### Search over pressure for a chosen volume per atom of WMo (Cmme)

Question: at which pressure does the volume per atom of WMo (Cmme) reach 15.349 Å³, within 0.030 Å³? Answered with PET-OMat-S calculations in UPET. The available settings are 0, 3, 6 and 12 GPa, and no runs can be made at other values.

At 0 GPa the calculation gives 15.986 Å³. The last result is too high, and pressure lowers the volume per atom. The next run therefore uses 6 GPa and gives 15.650 Å³.

On a straight line through the last two runs, the target falls at about 11.4 GPa. The run at 12 GPa, closest to that, gives 15.351 Å³. This is within the tolerance, so the search ends.